Calculations with PBE in GPAW 26.7.0 are used to determine the biaxial strain in the (001) plane at which the band gap of MgAl4CdO8 (F-43m) comes to 3.37 eV, within a tolerance of 0.02 eV. For this question we are restricted to runs at -3, -1.5, 0, +1.5 and +3 %.

The first run, at 0 %, gives 3.49 eV.
The result is too high, but a single run leaves the direction open. A second calculation at +1.5 % gives 3.36 eV.
Since this is within the tolerance, no further runs are needed, and the search ends after two runs.